Which of 13 crystals of space group Cc that contain sulfur has a mean nearest-neighbour distance of 2.26 Å, within 0.01 Å? The mean nearest-neighbour distance is calculated for one candidate at a time with SevenNet-0 in SevenNet. The table below lists the mean atomic mass already known for each candidate.

\begin{tabular}{lr}
\hline
candidate & mean atomic mass (u) \\
\hline
LiNbSO2 & 32.78 \\
Li2GeS3 & 30.45 \\
Cd3Se2S & 87.87 \\
AgHgAsS3 & 79.93 \\
AlGaTeSeS & 67.07 \\
Ga2TeSeS & 75.62 \\
Cu2GeS3 & 49.32 \\
GaCuSeS & 61.08 \\
GaCdCuS3 & 56.98 \\
InCuSeS & 72.35 \\
AlCuSeS & 50.39 \\
Ga2S3 & 47.13 \\
Cu2SnS3 & 57.00 \\
\hline
\end{tabular}

Earlier results for crystals of space group Cc that contain sulfur show that those with a higher mean atomic mass mostly have a larger mean nearest-neighbour distance. This guides the choice. Run 1 is GaCdCuS3. Its mean nearest-neighbour distance is 2.34 Å. This is too high, so the next candidate has a lower mean atomic mass: Ga2S3, with 47.13 u. It gives 2.27 Å. This is the crystal that was looked for, after two runs.